Among 8 lead-doped crystals, one with a substitution energy of 5.523 eV (tolerance 0.200 eV) is wanted. Candidates are calculated singly with r2SCAN in the unnamed code.

The table lists the distance to the site's neighbours of each candidate, taken from earlier calculations.

| candidate | crystal structure | defect | mean distance to neighbours (Å) |
|---|---|---|---|
| Zn3Al2Pt3 | Pm | Pb-doped, cell of 32 atoms | 2.9802 |
| NaTiO2 | R3m | Pb-doped, cell of 28 atoms | 2.4184 |
| Al3Rh2Ru | P4/mmm | Pb-doped, cell of 24 atoms | 2.6717 |
| LaYAl2O6 | R32 | Pb-doped, cell of 40 atoms | 2.2214 |
| CaAl2 | cubic Laves | Pb-doped, cell of 48 atoms | 2.9586 |
| SnSe | rock salt | Pb-doped, cell of 32 atoms | 3.0456 |
| Ti2Al2Cu2PtIr | P-4m2 | Pb-doped, cell of 32 atoms | 2.7989 |
| AlGaInAs3 | Cm | Pb-doped, cell of 36 atoms | 2.7573 |

In earlier results for lead-doped crystals, the substitution energy is mostly lower where the distance to the site's neighbours is larger. The search relies on this within these crystals. First, Pb-doped AlGaInAs3 is calculated, giving a substitution energy of 1.749 eV. Below the target, so the search turns to a smaller distance to the site's neighbours. Pb-doped NaTiO2, at 2.4184 Å, yields 5.595 eV. The search therefore ends here, with this crystal as the one sought.